To find the pressure at which CuRh (Cmmm) has a density of 10.99 g/cm³ (within 0.03 g/cm³), calculations were run with PET-MAD-S 1.6 using UPET. The settings covered by the runs are 0, 3, 6 and 12 GPa. No other settings can be checked with this data.

Starting at 0 GPa, the calculation gives 10.67 g/cm³. The current value is too low, and pressure raises the density. The search therefore moves to 3 GPa, which gives 10.84 g/cm³. Following a straight line through the two most recent runs, the target would be met at roughly 5.6 GPa. At 6 GPa, the nearest setting, the result is 11.00 g/cm³. That lies close enough to the target of 10.99 g/cm³, so no further runs are needed.